The aim of this search is to find which of 10 crystals that contain barium has a band gap of 5.769 eV, within 0.200 eV. The band gap is calculated for one candidate at a time with PBE+D3 in GPAW 26.7.0.

For each candidate, the volume per atom has been determined in earlier calculations. These values are as follows.

```
candidate,volume per atom (Å³)
CsBaI3 (cubic perovskite),59.1
BaLiGaP2 (I-4m2),21.1
BaSrF4 (P4/mmm),18.2
BaHg (CsCl type),35.7
BaSi (Cmcm),30.7
BaGe (Cmcm),32.5
BaSrCl2F2 (Imma),22.0
BaSn (Cmcm),39.2
BaS (NiAs type),32.9
BaClF (P4/nmm),23.7
```

Among crystals that contain barium, earlier results indicate that a larger volume per atom mostly goes with a smaller band gap. The selection of candidates is guided accordingly.

1. The search started from BaClF, for which the calculated band gap is 5.426 eV.
2. Because the result is too low, a candidate with a smaller volume per atom followed, namely BaSrCl2F2 with 22.0 Å³. The calculated value is 5.658 eV.

This identifies the crystal sought, and no further candidates need to be examined.